### Tuning the density of Co3RuSi8 (Cmmm) through the pressure

To find the pressure at which Co3RuSi8 (Cmmm) attains a density of 5.33 g/cm³, within 0.01 g/cm³, we performed a series of PBE calculations with VASP 6.6.1. Since runs are possible only at 0, 2.5, 5 and 10 GPa, the answer is restricted to these values.

At 0 GPa, the initial run gives 5.19 g/cm³. It is known that pressure raises the density. As the current result was too low, this pointed to 2.5 GPa as the next setting, and the run there gave 5.26 g/cm³. A straight line through the last two results reaches the target at about 5.0 GPa. The nearest available setting is 5 GPa, which gives 5.33 g/cm³. This is close enough to the target of 5.33 g/cm³ to fall within the tolerance, which ended the search.